Tuning the density of Mo2Se3S (Pmn2_1): a search over biaxial strain in the (001) plane

Runs with rev-vdW-DF2 in Quantum ESPRESSO are used to determine the biaxial strain in the (001) plane at which Mo2Se3S (Pmn2_1) has a density of 6.56 g/cm³, within 0.01 g/cm³. Runs can be carried out at -2.4, -1.6, -0.8 and 0 %, and nowhere in between.

At 0 %, the first calculation gives 6.41 g/cm³. At this stage the result is too low. It is known that stretching a crystal usually lowers its density, so the search moved to -1.6 %, which gave 6.56 g/cm³. That is close enough to the target of 6.56 g/cm³, and the search stops after two runs.